### Finding the share of K replaced by Cs that gives KBr (rock salt) a chosen density

Using PBEsol in VASP, I searched for the share of K replaced by Cs at which KBr (rock salt) has a density of 3.03 g/cm³, with a tolerance of 0.05 g/cm³. In practice, runs were possible at the following settings and no others: 0, 25, 50, 75 and 100 %.

A first run was made at 0 %, and the result is 2.81 g/cm³. The first run used the setting at one end of the available range, and the value it gave was too low. This meant that only the settings on one side of it were left to try, so the next run used 50 %, which gave 3.28 g/cm³. The last two runs, joined by a straight line, point to about 23 %. At 25 %, the closest setting to that, the value is 3.04 g/cm³. This is within the tolerance, so the search ended here.